Setting the minimum optical phonon frequency of H12C22SN2O2 (P-1) by adjusting the pressure

At which pressure does the minimum optical phonon frequency of H12C22SN2O2 (P-1) reach 41.4 cm⁻¹, within 1.0 cm⁻¹? Calculations with rVV10 in the unnamed code answer this. Keep in mind that the crystal can be computed at 0, 1, 2 and 4 GPa only.

We start at 0 GPa. The result is 31.8 cm⁻¹. Next comes 2 GPa, which gives 47.6 cm⁻¹. It is chosen because the first run, made at the extreme setting, gave a value that was too low, so only settings on the opposite side are left to try. A linear estimate based on the last two runs gives about 1.2 GPa. Running at the nearest setting, 1 GPa, yields 40.9 cm⁻¹. This meets the target of 41.4 cm⁻¹ within the tolerance, and the search ends.